Finding a suitable Young's modulus among crystals of space group P-62m

Using r2SCAN in the unnamed plane-wave code, we calculate the Young's modulus of 15 crystals of space group P-62m one at a time until one reaches 173.1 GPa, within 20.0 GPa.

Earlier calculations give the volume per atom of each candidate, as listed in the following table.

| candidate | volume per atom (Å³) |
|---|---|
| BaCl2 | 29.45 |
| Zr12MnNiTe4 | 21.25 |
| ThCs2F6 | 19.37 |
| YAgGe | 20.66 |
| Ta2VN3 | 10.80 |
| TaC | 12.11 |
| Mg3ZnIn2 | 21.74 |
| YMgAg | 23.46 |
| TaW2N3 | 10.37 |
| YAgSi | 19.99 |
| ThK2F6 | 15.82 |
| TaN | 11.36 |
| Mg2Be9Ga | 11.17 |
| ThRb2F6 | 17.34 |
| Ta2WN3 | 11.20 |

Earlier results give a useful pointer here: among crystals of space group P-62m, those with a larger volume per atom tend, in most cases, to have a lower Young's modulus.

We begin with YAgSi, for which the calculation gives 147.4 GPa.

That falls short of the target, which points to a smaller volume per atom. The next candidate is ThCs2F6 (19.37 Å³), and it yields 48.3 GPa.

The value for ThCs2F6 went away from the target rather than toward it. Clearly the volume per atom is not the whole story, and the search continues. Being below the target, this result leads us to ThRb2F6, which has a smaller volume per atom of 17.34 Å³. The calculation returns 53.6 GPa.

As the value is too low, the next candidate should have a smaller volume per atom. For TaC, with 12.11 Å³, the calculation gives 189.5 GPa.

This crystal is therefore the one being looked for, and the search stops.